# Crystals that contain lanthanum screened for a given band gap

This page records a search among 14 crystals that contain lanthanum for a band gap of 1.013 eV, within 0.100 eV. Each candidate is calculated in turn with PBE in Quantum ESPRESSO 7.5. All structures had been relaxed beforehand, with PBEsol.

Already available for all candidates is the mean atomic mass, as listed below.

| candidate | structure | mean atomic mass (u) |
|---|---|---|
| Ba2LaTaO6 | R-3 | 69 |
| LaYAl2O6 | I-42m | 38 |
| LaAlO3 | cubic perovskite | 43 |
| La8Se3S3N4 | Pm | 83 |
| LaZnNi2 | P6_3/mmc | 80 |
| LaWP3 | R-3c | 83 |
| La2CuRhSb4 | P-4m2 | 116 |
| LaIO | P4/nmm | 94 |
| LaWN3 | R3c | 73 |
| LaAg2 | Imma | 118 |
| La2ScGaO6 | P4/mmm | 49 |
| La2ScAlO6 | I4/m | 45 |
| LaCN2Cl | P2_1/m | 43 |
| La3YAl4O12 | Im-3m | 40 |

For crystals that contain lanthanum, earlier results indicate that the band gap is mostly smaller when the mean atomic mass is higher. This trend was applied when selecting candidates.

La3YAl4O12 is calculated first, and its band gap comes out as 3.369 eV.

The result is above the target. La8Se3S3N4, whose mean atomic mass is higher (83 u), is calculated next, and 0.996 eV is obtained.

Since the result lies within the tolerance of the target, the search among the crystals is ended here, after two runs.